Locating the strain along [001] under uniaxial stress at which Ti4C3N (Pm-3m) attains a required density

We sought the strain along [001] under uniaxial stress at which the density of Ti4C3N (Pm-3m) reaches 5.092 g/cm³, within 0.007 g/cm³, using PBE+D2 calculations in Quantum ESPRESSO 7.5. Runs are available at -1.5, 0, +1.5 and +3 % and at no other settings.

A calculation at +1.5 % gives a value of 4.997 g/cm³. Because stretching a crystal usually lowers its density, a result that is too low points towards −1.5 %. The calculation at that setting gives 5.090 g/cm³. As this falls within the tolerance, the search stops, having taken two runs in total.